### Matching a chosen mean nearest-neighbour distance among crystals that contain oxygen: a worked exercise

Problem: which of 12 crystals that contain oxygen has a mean nearest-neighbour distance of 2.2814 Å, within 0.0100 Å? We calculate the mean nearest-neighbour distance one candidate at a time, with rVV10 in the unnamed code. Each candidate's mean atomic mass is given below. These values are known before the search begins.

<table>
<tr><th>candidate</th><th>structure</th><th>mean atomic mass (u)</th></tr>
<tr><td>HfTi2GeO8</td><td>Pmm2</td><td>39.57</td></tr>
<tr><td>PdN2O6</td><td>P2_1/c</td><td>25.60</td></tr>
<tr><td>Ge7SnO8</td><td>Cm</td><td>47.19</td></tr>
<tr><td>MgPbO2</td><td>P4mm</td><td>65.88</td></tr>
<tr><td>MgO</td><td>Pm-3n</td><td>20.15</td></tr>
<tr><td>Sn5Pb3O8</td><td>P4mm</td><td>83.95</td></tr>
<tr><td>SrSnO2</td><td>Cmc2_1</td><td>59.58</td></tr>
<tr><td>SnPbO2</td><td>P4mm</td><td>89.48</td></tr>
<tr><td>Tl2O</td><td>R-3m</td><td>141.59</td></tr>
<tr><td>GeO</td><td>Cmc2_1</td><td>44.31</td></tr>
<tr><td>BaSrZrSnO6</td><td>F-43m</td><td>53.09</td></tr>
<tr><td>NbBr2O</td><td>C2</td><td>67.18</td></tr>
</table>

Earlier results give us a guide for crystals that contain oxygen. The mean atomic mass and the mean nearest-neighbour distance mostly rise together in them. So a higher mean atomic mass points to a larger mean nearest-neighbour distance.

1. We start with Tl2O. The calculation gives 2.5792 Å.
2. That value is too high. A lower mean atomic mass should help, so we try SnPbO2 (89.48 u). The result is 2.2807 Å.

This lies within the tolerance. The search therefore stops at this crystal.